This experiment searches 12 films with (10-10) faces for a maximum atomic spin moment of 3.308 μB, with a tolerance of 0.100 μB. The maximum atomic spin moment of each candidate is obtained separately with PBE in VASP 6.6.1.

The density of states near the Fermi level of each candidate is known from earlier calculations and is listed below.

| candidate | crystal structure | film | DOS within 0.2 eV of the Fermi level (states/eV per atom) |
|---|---|---|---|
| Al2Co(10-10) | P-3m1 | 4.8 Å | 0.837 |
| Co4Ru(10-10) | – | 11 Å, Ru at the surface | 1.174 |
| FeGe(10-10) | P6/mmm | 14.3 Å | 0.692 |
| NiAu(10-10) | R-3m | 4.1 Å | 1.385 |
| MnNiTe2(10-10) | P-3m1 | 10.5 Å | 0.569 |
| Ti3TeS2(10-10) | – | 8 Å, Te at the surface | 0.992 |
| FePt(10-10) | R-3m | 3.9 Å | 0.978 |
| CoPt(10-10) | R-3m | 5.5 Å | 1.292 |
| NbMnAs2(10-10) | P-3m1 | 6.2 Å | 0.578 |
| Mn3Bi2As(10-10) | – | 11 Å, As at the surface | 0.476 |
| Fe3Si2Pb(10-10) | – | 7 Å, Pb at the surface | 0.988 |
| FePd(10-10) | R-3m | 3.9 Å | 0.893 |

Earlier results for films with (10-10) faces show that those with a higher density of states near the Fermi level mostly have a smaller maximum atomic spin moment. This guides the choice of candidates.

1. The calculation of Al2Co(10-10), as first candidate, yields 1.565 μB.
2. The result falls short of the target. The next candidate therefore has a lower density of states near the Fermi level: Mn3Bi2As(10-10) (0.476 states/eV per atom), which gives 3.636 μB.
3. Linear estimate from the last two results: a density of states near the Fermi level of about 0.533 states/eV per atom. The closest candidate left is MnNiTe2(10-10), at 0.569 states/eV per atom, which gives 3.798 μB.
4. Against the rule of thumb, MnNiTe2(10-10) lies further from the target than before. The density of states near the Fermi level evidently does not decide the matter alone, and the search goes on. Since the value lies above the target, FeGe(10-10) is chosen for its higher density of states near the Fermi level of 0.692 states/eV per atom. Its result is 2.135 μB.
5. Joining the two latest results by a straight line places the target near a density of states near the Fermi level of 0.605 states/eV per atom. NbMnAs2(10-10), with 0.578 states/eV per atom, is the nearest remaining candidate and yields 3.328 μB.

This crystal is therefore the one sought, and no further candidates are examined.